Calculations with PET-OMAD-S in UPET serve to find the biaxial strain in the (111) plane at which the volume per atom of ScRu (CsCl type) equals 16.122 Å³ within 0.020 Å³. No settings other than 0, +1, +2 and +3 % were accessible to the calculations.

The first run, at 0 %, gives 15.838 Å³.
The result is too low, and because stretching a crystal usually gives it more volume, the search moves to +1 %, where the value is 15.973 Å³.
By a linear estimate from the last two runs, the target lies at about +2.1 %. The nearest setting, +2 %, yields 16.120 Å³.
This lies within the tolerance, and the search ends after three runs.